Crystals that contain tin: selection by minimum direct gap

Task: find which of 11 crystals that contain tin has a minimum direct gap of 0.46 eV, within 0.07 eV. Minimum direct gap calculated one candidate at a time with HSEsol in VASP. Input structures: relaxed with r2SCAN+rVV10.

Listed below: candidates and mean atomic mass (known beforehand).

| candidate | mean atomic mass (u) |
|---|---|
| GeSnTeSe (P-6m2) | 99.48 |
| Sc6Sn3Te11Se (Cm) | 100.40 |
| SnS (P4/nmm) | 75.38 |
| Sn2TeSe (Pmn2_1) | 111.00 |
| SnSeS (Pm) | 76.58 |
| SnC (P6_3/mmc) | 65.36 |
| SnS (Cmcm) | 75.38 |
| ZnSnO2 (P4mm) | 54.02 |
| SnSb2Te4 (R-3m) | 124.66 |
| SnPS3 (R-3) | 49.17 |
| Sn3Sb6Te11Se (Cm) | 122.35 |

The choice of candidates relies on earlier results for crystals that contain tin, in which a higher mean atomic mass has mostly come with a smaller minimum direct gap.

Run 1, SnS (Cmcm): minimum direct gap 1.03 eV.

Above target, so higher mean atomic mass next: GeSnTeSe, mean atomic mass 99.48 u, gives 1.19 eV.

Against the heuristic: GeSnTeSe is further from the target. Mean atomic mass is not all that counts. Continuing. With the value above the target, we moved to SnSb2Te4, whose mean atomic mass of 124.66 u is higher, and found 0.46 eV.

Accepted as the crystal looked for. Total: three runs.